At what strain along [100] under uniaxial stress does Ni3Pd3Si2Ge (Pm) have a density of 8.683 g/cm³, within 0.004 g/cm³? Calculations with PET-OMat-S in UPET answer this. Calculations are available only at the following settings: -3, -1.5, 0, +1.5 and +3 %.

Starting at -1.5 % yields 8.750 g/cm³.

Given that stretching a crystal usually lowers its density, and that the present result is too high, the search continues with +1.5 %. The value there is 8.708 g/cm³.

The last two runs, joined by a straight line, point to roughly +3.3 %. +3 % is the closest setting available and yields 8.685 g/cm³.

That result meets the target of 8.683 g/cm³ within the tolerance, so no further runs are needed.